### Adjusting the strain along [100] under uniaxial stress to set the uniaxial stress of Na2TaBiO6 (P4/mmm)

Let us ask at what strain along [100] under uniaxial stress the uniaxial stress of Na2TaBiO6 (P4/mmm) equals −7.290 GPa, allowing a tolerance of 0.600 GPa. The answer comes from calculations with PBE, made in VASP. We are restricted to the settings -2, -1, +1 and +2 %, since these are the only ones for which calculations can be run.

We begin at +2 % and obtain 5.763 GPa. The value so far is too high. Since more stretching needs more tensile stress, the next setting lies on the side that corrects this, and it is +1 %. It gives 3.028 GPa. A linear estimate from the last two runs places the target near −2.8 %. We take the nearest available setting, −2 %, and obtain −7.007 GPa. The result meets the target of −7.290 GPa within the tolerance, which ends the search after three runs.